We look for a crystal with a refractive index of 1.85, within 0.06, among 12 crystals of three elements. Each candidate is calculated separately with PBE+D3(BJ), using VASP 6.6.1.

Earlier calculations provide the band gap for every candidate. These values are collected in the following table.

```
candidate  structure  band gap (eV)
ScAlO3          P3m1            3.6
BiTeF         P6_3mc            1.0
CaMgCl4         P2/m            5.0
ZnSn5O6           Pm            0.6
SrHI          P4/nmm            3.1
LiH2N            I-4            3.6
BiAsF10         P4/m            2.2
KNbCl6         I-4m2            2.1
Be2I3Br           Cm            4.1
NaH2N       P4_2/ncm            2.6
ScGaO3          P3m1            1.7
MoSeS            R3m            0.7
```

Among crystals of three elements, a larger band gap has mostly gone together with a lower refractive index in earlier results, and the search uses this as a guide.

The first calculation, for ScGaO3, yields a refractive index of 2.12.

As the result exceeds the target, we turn to a crystal with a larger band gap, namely BiAsF10 (2.2 eV), which yields 1.55.

A straight line through the last two results puts the target at a band gap of about 1.9 eV. Of the crystals left, KNbCl6 comes nearest (2.1 eV), and it gives 1.84.

The result falls within the tolerance, so this crystal is the one sought, found after three runs.